The target is a volume per atom of 15.407 Å³ for LiC (Immm), with a tolerance of 0.300 Å³. The setting varied is the share of Li replaced by Na. Each run uses PBE in VASP 6.6.1. Runs were possible only at the settings 0, 25, 50, 75 and 100 %.

At 100 %, the calculation yields 18.075 Å³. Since the first setting lies at one end of the range, a result that is too high leaves only one side open. The search moves to 75 %. This run gives 16.706 Å³.

By a linear estimate, the target lies at roughly 51 %. The run is made at 50 %, the nearest available setting. It returns 15.515 Å³. The result falls within the tolerance. In total, the search took three runs.

The following table repeats each run from the text above in sequence.

\begin{tabular}{lr}
\hline
share replaced (\%) & volume per atom (Å³) \\
\hline
100 & 18.075 \\
75 & 16.706 \\
50 & 15.515 \\
\hline
\end{tabular}